### SiO2 (rutile): ionisation energy as a function of thickness of a film with (100) faces

A search was made for the thickness of a film with (100) faces that brought the ionisation energy of SiO2 (rutile) to 8.709 eV, within 0.020 eV, using calculations with PBE in GPAW 26.7.0. Runs were possible only at the following settings: 6.3, 10.6, 14.8 and 19 Å.

The initial setting was 19 Å, for which 8.335 eV was obtained. Because the opening run sat at an extreme of the range and its result fell short of the target, the search continued from the one side left open. Setting 10.6 Å was tried next and yielded 8.564 eV. Since the last step had not gone far enough, the next run was made beyond it, at 6.3 Å, yielding 8.713 eV. With 8.713 eV at 6.3 Å, the target of 8.709 eV was met. In total, three runs were made.